For CeIr3 (R-3m), the aim is a density of 16.97 g/cm³ within 0.01 g/cm³. The strain along [11-20] under uniaxial stress is varied, and each setting is calculated with PBEsol in VASP. We were able to run the calculations at -1.6, -0.8, 0, +0.8 and +1.6 %, and at no other settings.

A first calculation at 0 % gives a value of 17.03 g/cm³. Because stretching a crystal usually lowers its density, a result that is too high tells us which side of the range to try next. We therefore choose +0.8 % and obtain 17.02 g/cm³. The change was in the right direction but too small, so we go on to +1.6 % and obtain 16.97 g/cm³. This is within the tolerance, and the search ends with three runs in total.